Selecting among films with (11-20) faces by surface energy

The aim is to find which of 13 films with (11-20) faces has a surface energy of 3.13 J/m², to within 0.10 J/m². The surface energy is calculated with PET-OMAD-S in UPET 0.3.1, one candidate at a time. Earlier calculations provide the mean nearest-neighbour distance of every candidate, as listed in the following table.

| candidate | crystal structure | film | mean nearest-neighbour distance (Å) |
|---|---|---|---|
| AgSbTe2(11-20) | R-3m | 8.6 Å | 2.8147 |
| ZnCdSe2(11-20) | P3m1 | 8.4 Å | 2.4499 |
| TiTaCN(11-20) | R3m | 9.2 Å | 2.0815 |
| Nb2C(11-20) | CdI2 type | 6.3 Å | 2.1015 |
| Mg2ZnTe2S(11-20) | P3m1 | 4.3 Å | 2.4906 |
| Re3N(11-20) | P-6m2 | 8.4 Å | 2.2086 |
| HfTaC2(11-20) | R-3m | 9.7 Å | 2.1574 |
| GaInSbP(11-20) | R3m | 4.3 Å | 2.4470 |
| In5As3N2(11-20) | R3m | 7.9 Å | 2.3220 |
| HfCu2P2(11-20) | P-3m1 | 9.4 Å | 2.3347 |
| AlIn4AsP4(11-20) | R3m | 6.2 Å | 2.4804 |
| Y2ScInN4(11-20) | R-3m | 8.5 Å | 2.2113 |
| TiB2(11-20) | P6/mmm | 6.0 Å | 1.9083 |

The choice is guided by earlier results for films with (11-20) faces: within that group, those with a larger mean nearest-neighbour distance mostly show a lower surface energy. Beginning with Y2ScInN4(11-20), the result is 2.21 J/m². The result is below the target, which points to a crystal with a smaller mean nearest-neighbour distance. TiTaCN(11-20), whose mean nearest-neighbour distance is 2.0815 Å, gives 3.25 J/m². On a straight line through the two latest results, the target corresponds to a mean nearest-neighbour distance of about 2.0965 Å. Among the remaining candidates Nb2C(11-20) is nearest, with 2.1015 Å. Its value is 3.09 J/m². This crystal matches the target within the tolerance and is the one sought.